This search looks for the biaxial strain in the (110) plane that gives HgTe (zinc blende) a density of 7.82 g/cm³, with a tolerance of 0.01 g/cm³. All runs use r2SCAN+D3(BJ)+SOC in the unnamed code. The available settings are limited to 0, +0.5, +1 and +1.5 %.

The search starts at +0.5 %, which gives 7.86 g/cm³.
So far the value was too high. The next setting, +1 %, lies on the side indicated by the fact that stretching a crystal usually lowers its density. Its result was 7.82 g/cm³.
The target of 7.82 g/cm³ is met within the tolerance, and the search is complete.